### Search among films with (001) faces that contain tin for a given surface energy

Which of 14 films with (001) faces that contain tin has a surface energy of 0.540 J/m², within 0.040 J/m²? We calculate the surface energy for one candidate at a time with SevenNet-l3i5 in SevenNet.

The table lists the mean nearest-neighbour distance of each candidate from earlier calculations.

\begin{tabular}{lrrr}
\hline
candidate & crystal structure & film & mean nearest-neighbour distance (Å) \\
\hline
AuSn4(001) & Ccce & 13.0 Å & 2.844 \\
BaSn(001) & Cmcm & 9.5 Å & 3.317 \\
NiSn(001) & Pnma & 8.7 Å & 2.548 \\
Sn(001) & I4\_1/amd & 11.3 Å & 3.051 \\
BaAg2SnS4(001) & I222 & 8.3 Å & 2.535 \\
CdSnO3(001) & C2/m & 14.1 Å & 2.087 \\
SnO2(001) & Fd-3m & 6.7 Å & 2.090 \\
ZnSnO3(001) & C2/m & 22.6 Å & 1.997 \\
SnSb(001) & rock salt & 6.1 Å & 2.933 \\
CuAuSn2(001) & Pnnm & 8.6 Å & 2.692 \\
GeSnO4(001) & P2\_1/c & 9.9 Å & 1.903 \\
SrSnO3(001) & Pnma & 8.7 Å & 2.140 \\
Ti3Sn2Sb2(001) & C2/m & 10.7 Å & 2.737 \\
SnTe(001) & rock salt & 9.6 Å & 3.117 \\
\hline
\end{tabular}

Earlier results for films with (001) faces that contain tin show that those with a larger mean nearest-neighbour distance mostly have a lower surface energy. This guides the choice.

Candidate 1 is BaSn(001), with a result of 0.311 J/m².

This falls short. The next candidate, Sn(001), has a smaller mean nearest-neighbour distance of 3.051 Å. Its result is 0.245 J/m².

Sn(001) goes the wrong way. The mean nearest-neighbour distance alone does not decide the result. We continue. Since the result falls short of the target, the next candidate should have a smaller mean nearest-neighbour distance. CuAuSn2(001) is chosen (2.692 Å), and 0.554 J/m² is obtained.

This is the one that was looked for. The search stops after three runs.